Our target is a formation energy of -0.6112 eV/atom, within 0.0800 eV/atom, among 14 crystals that contain cadmium. The formation energy is calculated one crystal at a time with LDA in SIESTA.

Here is the mean nearest-neighbour distance for each candidate, taken from earlier calculations.

```
candidate	structure	mean nearest-neighbour distance (Å)
Al2Cd3O6	R3m	2.0027
Zn3CdHgS5	R3m	2.3538
ZnCdSe2O6	P2_1/c	1.8623
CdCoIrSi	P4mm	2.4697
CdSiSbAs	I2_12_12_1	2.4967
Cd2SeS	R3m	2.5274
Cd4Te2SeS	P4/mmm	2.8740
CdPbSe2	P-6m2	2.6941
Cs2CdHgCl6	Fm-3m	2.7902
Mg5CdSe4S2	Cm	2.4844
Cd2HgF6	C2/c	2.3033
MgZn2Cd3O6	P31m	1.9999
Mg2CdBi2	P-3m1	2.9636
Cd4Te2SeS	P3m1	2.6372
```

Among crystals that contain cadmium, a larger mean nearest-neighbour distance mostly goes with a higher formation energy, according to earlier results. That helps us pick the next candidate. Starting with CdPbSe2, we get -0.2348 eV/atom. Since the result is above the target, we pick Cd2SeS, with a smaller mean nearest-neighbour distance of 2.5274 Å. Result: -0.6137 eV/atom. Close enough to -0.6112 eV/atom. This crystal is the one we were after.